The task here is to find the biaxial strain in the (001) plane that brings the mean nearest-neighbour distance of ZrHf2TiO8 (C2/m) to 2.0384 Å, with a tolerance of 0.0005 Å. The answer comes from calculations with MACE-MPA-0 using MACE. Calculations are available only at the following settings: 0, +0.5, +1 and +1.5 %.

Our starting point is 0 %, which gives 2.0311 Å. The value so far is too low. Since stretching a crystal usually moves its atoms apart, the next setting should lie on the side this indicates, so we try +0.5 %. It gives 2.0346 Å. From a straight line through the two most recent results, the target lies at about +1.04 %. So the next run is at +1 %, the nearest available setting. It gives 2.0381 Å. With 2.0381 Å at +1 %, the target of 2.0384 Å is reached, after three runs in all.